**Searching crystals of space group R3m that contain sulfur for a chosen minimum direct gap**

Calculations with HSE06 in VASP 6.6.1 search 16 crystals of space group R3m that contain sulfur for a minimum direct gap of 3.81 eV, within 0.10 eV, one candidate at a time. The structures we use had previously been relaxed with a different method, PBEsol. The following table gives the known mean atomic mass of all candidates.

| candidate | mean atomic mass (u) |
|---|---|
| TaCu3Se3S | 80 |
| Mg5SeS4 | 33 |
| Zn3CdHgS5 | 67 |
| Mg2Zn3SeS4 | 45 |
| Cd3Hg2SeS4 | 95 |
| ZnPbTeS | 108 |
| MgGeSeS | 52 |
| Zn4SnSe2S3 | 63 |
| Cd5TeS4 | 82 |
| InCdSbS | 95 |
| Cd5Te2Se2S | 101 |
| SnPb4TeS4 | 120 |
| ScAgS2 | 54 |
| Mg5TeS4 | 38 |
| Zn3Cd2SeS4 | 63 |
| CsS3Cl | 53 |

For crystals of space group R3m that contain sulfur, earlier results link a higher mean atomic mass to a smaller minimum direct gap in most cases, and the search relies on this link.

First in line is ZnPbTeS, with a calculated minimum direct gap of 0.93 eV.

That is too low, so the next candidate has a lower mean atomic mass: Mg5SeS4, at 33 u. It gives 3.76 eV.

This meets the target of 3.81 eV, so this crystal is the one sought.